## Target minimum direct gap of Sr2ZrTiO6 (Fm-3m) and the corresponding strain along [111] under uniaxial stress

The question is at which strain along [111] under uniaxial stress the minimum direct gap of Sr2ZrTiO6 (Fm-3m) comes to 2.434 eV, within 0.007 eV. It was answered by calculations with PBEsol using Quantum ESPRESSO. The settings available for the runs are limited to 0, +1, +2 and +3 %.

At 0 %, the first calculation yielded 2.446 eV. With the first run placed at the end of the range and its value found to be too high, the settings on one side were excluded. The calculation at +1 % followed and gave 2.411 eV. The search was concluded without success. Neighbouring settings 0 % and +1 % give results on either side of 2.434 eV, but outside the tolerance. A linear estimate puts the target at roughly +0.3 %, while the best available result is 2.446 eV, for 0 %.